The question is at which strain along [010] under uniaxial stress the density of W4Se5S3 (Cm) reaches 8.58 g/cm³, within 0.01 g/cm³. Calculations with r2SCAN+D3(BJ) in VASP 6.6.1 are used to answer it. No settings other than -1.5, -0.75, 0, +0.75 and +1.5 % can be run.

The first setting tried is 0 %. It gives 8.66 g/cm³.

The value so far is too high. It is known that stretching a crystal usually lowers its density. The next run therefore uses +1.5 %, which gives 8.58 g/cm³. This meets the target of 8.58 g/cm³ within the tolerance. Two runs were needed in total.